This search runs through 9 crystals of three elements, one calculation at a time, until one has a volume per atom of 16.2 Å³, within 0.6 Å³. All calculations use PET-OMAD-S in UPET 0.3.1. The mean atomic mass of every candidate is already known and is listed in the table below.

| candidate | structure | mean atomic mass (u) |
|---|---|---|
| VSi3C4 | P3m1 | 22.9 |
| Si7SnC8 | Pm | 25.7 |
| WMo2N3 | C2/m | 69.6 |
| Si2GeN4 | Cc | 26.4 |
| BeGeSb2 | P3m1 | 81.3 |
| ReW3O12 | Cm | 58.1 |
| HfTi3O8 | C222 | 37.5 |
| Ti3AlN4 | P3m1 | 28.3 |
| Ca6GaAu | C2/m | 63.4 |

The choice of candidates is guided by what earlier results show for crystals of three elements: a higher mean atomic mass usually comes with a larger volume per atom.

For HfTi3O8, tried first, the volume per atom is 11.9 Å³. Too low, so we move to a higher mean atomic mass. The choice is Ca6GaAu, whose mean atomic mass is 63.4 u, and its result is 31.7 Å³. To bring the value down toward the target, we take ReW3O12, with a lower mean atomic mass of 58.1 u. Its result is 13.7 Å³. That is where the search ends without a match. Judging by the results so far and the rule that guided the search, the crystal we are after should have a mean atomic mass between 58.1 u and 63.4 u, yet none of the candidates not yet tried falls in that range. The closest result, 13.7 Å³, came from ReW3O12.